Which shear strain between [110] and [001] gives the target phonon-limited electron mobility at 300 K in AlP (zinc blende)

At which shear strain between [110] and [001] does the phonon-limited electron mobility at 300 K of AlP (zinc blende) reach 500 cm²/(V s), to within 2 cm²/(V s)? Calculations with PBEsol in Quantum ESPRESSO answer this. The mobility also draws on other calculations: HSE06 bands from VASP, and GGA electron–phonon couplings from Quantum ESPRESSO. Runs are possible only at 0, +1.2, +2.4 and +3.6 %.

A first run is made at 0 %. It gives 520 cm²/(V s).

+2.4 % comes next and gives 499 cm²/(V s). The opening run, made at the end of the range, came out too high, which left only one direction to search. That is within the tolerance, so the search ends here.